**Finding the biaxial strain in the (001) plane that gives In8Te3Se3S2 (Pm) a chosen band gap**

I looked for the biaxial strain in the (001) plane at which the band gap of In8Te3Se3S2 (Pm) reaches 0.35 eV, within 0.03 eV, by calculating it with r2SCAN+D3(BJ) in VASP 6.6.1. Only -1, 0, +1 and +2 % can be used as settings.

Starting at 0 %, I obtain 0.71 eV.

Because the result is too high and a single point gives no direction, the next run was at +2 %. It yields 0.36 eV.

This is within the tolerance of the target, so I stopped the search here.